In this part I wanted to find out at which biaxial strain in its plane the band gap of Cu2WS4 (single layer) reaches 1.575 eV, within 0.006 eV. To answer this I ran calculations with PBEsol in VASP 6.6.1. Runs were possible only at 0, +1, +2 and +4 %, so I had to choose from these values.

The first calculation was at +4 %, and the result was 1.495 eV.

I began with the extreme setting, but the value it gave was too low. All remaining settings lay on one side of it. With +1 % I obtained 1.590 eV.

Because the target fell between the values at +1 % and +4 %, I picked +2 % as a point in between, which gave 1.562 eV.

I found no setting that works. The neighbouring settings +1 % and +2 % give results on either side of 1.575 eV, yet both are outside the tolerance. Of the two, +2 % comes closest with 1.562 eV, and a linear estimate puts the target at about +1.5 %.